This part of the data set records a search for the share of Si replaced by Ge that brings the bulk modulus of Co2PdPtSi4 (Pm) to 141.99 GPa, to within 1.00 GPa, using calculations with MACE-MPA-0 in MACE. Runs can be carried out at 25, 50, 75 and 100 % and at no other settings.

The search begins at 25 %, where the result is 168.84 GPa. The search began at one end of the settings, where the result turned out too high. Only one direction was left open after that, and the following run, at 50 %, gave 160.88 GPa. Moving in the same direction as before, since the previous step fell short, the next run at 100 % yields 141.49 GPa. This meets the target of 141.99 GPa within the tolerance, and the search stopped after three runs in total. An interpolation between the runs places the setting for exactly 141.99 GPa at about 98.7 %.

Each run mentioned in this section appears in the table below, arranged in the order of execution.

```
share replaced (%),bulk modulus (GPa)
25,168.84
50,160.88
100,141.49
```